The task was to identify, among 11 crystals with the half-Heusler structure, a crystal with a minimum direct gap of 1.062 eV ± 0.100 eV. I calculated candidates one by one using GLLB-SC in GPAW. Before these calculations, I relaxed all structures with r2SCAN. I list the candidates with their mean atomic mass, which was available before the search.

```
candidate  mean atomic mass (u)
BaSrSn                   114.55
LiMgN                     15.08
ZrCoSb                    90.64
LiMgP                     20.74
BaSrSi                    84.35
LiZnAs                    49.08
TiRuTe                    92.18
TiCoSb                    76.19
BaSrGe                    99.19
LiMgAs                    35.39
ZrCoBi                   119.71
```

I guide the choice by a trend seen in earlier results for crystals with the half-Heusler structure: those with a higher mean atomic mass mostly have a smaller minimum direct gap. Starting candidate: LiMgN, result 4.660 eV. To bring the value down, I picked BaSrSn, with a higher mean atomic mass (114.55 u), and got 1.030 eV. With this result inside the tolerance, I have found the crystal, after two runs.